The aim was to find which of 11 crystals of space group R-3c that contain oxygen has a density of 4.23 g/cm³, within 0.10 g/cm³. Candidates were calculated one after another using PET-OMat-S in UPET 0.3.1.

The mean atomic mass of each candidate is already known and is listed below.

| candidate | mean atomic mass (u) |
|---|---|
| KBiO3 | 59 |
| WO3 | 58 |
| LaCoO3 | 49 |
| Bi2O3 | 93 |
| ScBO3 | 21 |
| YAlO3 | 33 |
| MnCO3 | 23 |
| CaSiO3 | 23 |
| ZnCO3 | 25 |
| In2O3 | 56 |
| NaMoO3 | 33 |

Among crystals of space group R-3c that contain oxygen, a higher mean atomic mass mostly goes with a higher density, according to earlier results. We use this to guide the search.

WO3 was calculated first and gave a density of 6.73 g/cm³. The value was too high. The next candidate, NaMoO3, has a lower mean atomic mass of 33 u, and it gave 4.71 g/cm³. From the last two results, a linear estimate puts the target at a mean atomic mass of roughly 27 u. Among those left, ZnCO3 is nearest with 25 u. It yielded 4.24 g/cm³. The search ended with ZnCO3, which gave 4.24 g/cm³ and met the target of 4.23 g/cm³.